Selection by Fermi velocity within a set of crystals of space group R3m that contain silver

The goal is to find, among 13 crystals of space group R3m that contain silver, a crystal with a Fermi velocity of 9.44 ×10⁵ m/s. A deviation of 0.30 ×10⁵ m/s is accepted. The Fermi velocity of each candidate is computed separately with PBE in VASP. The table below gives the mean nearest-neighbour distance of each candidate, taken from earlier calculations.

```
candidate  mean nearest-neighbour distance (Å)
CuAgSn                                    2.72
GaAgSn                                    2.85
TiAgS2                                    2.54
ZrAgS2                                    2.64
NiCu2Ag                                   2.56
In2Ag                                     2.96
AlCoAg                                    2.54
Ag2HN                                     1.66
FeAgTeO                                   2.45
GaAgTe2                                   2.68
CoCuAg2                                   2.64
InCuAg                                    2.73
AgRuSO                                    2.32
```

Earlier results for crystals of space group R3m that contain silver show that those with a larger mean nearest-neighbour distance mostly have a higher Fermi velocity. This trend guides the choice of candidates.

Candidate one is GaAgSn. Its calculated Fermi velocity is 10.05 ×10⁵ m/s.

The target is lower than this result. A candidate with a smaller mean nearest-neighbour distance is therefore chosen. InCuAg, at 2.73 Å, gives 10.81 ×10⁵ m/s.

For InCuAg, the result went the wrong way. The mean nearest-neighbour distance alone does not determine the outcome. As the last result is too high, we pick NiCu2Ag, whose mean nearest-neighbour distance of 2.56 Å is smaller, and find 5.17 ×10⁵ m/s.

A straight line through the last two results puts the target at a mean nearest-neighbour distance of about 2.69 Å. Of the crystals left, GaAgTe2 comes nearest with 2.68 Å, and it gives 3.25 ×10⁵ m/s.

Against the trend, GaAgTe2 gives a result further from the target. The search goes on, with mean nearest-neighbour distance as a guide but not a rule. Since the value falls short of the target, I took CuAgSn, whose mean nearest-neighbour distance is larger at 2.72 Å. The result was 9.42 ×10⁵ m/s.

This crystal meets the requirement. The search ends after five runs.